### Which pressure gives In8Te6SeS (Cmm2) the right lattice parameter b

At which pressure does In8Te6SeS (Cmm2) reach a lattice parameter b of 11.481 Å, within 0.030 Å? We answer that by running PBE calculations in VASP. The runs are limited to 0, 1, 2 and 3 GPa, with nothing in between.

The first run, at 0 GPa, gives 12.081 Å. The value so far is too high, and we know that pressure usually shortens the lattice parameters. That points us to 2 GPa, which gives 11.673 Å.

A straight line through the last two runs hits the target at about 2.9 GPa. The nearest setting we can use is 3 GPa, which gives 11.484 Å. That lands inside the tolerance around the target of 11.481 Å, so we stop.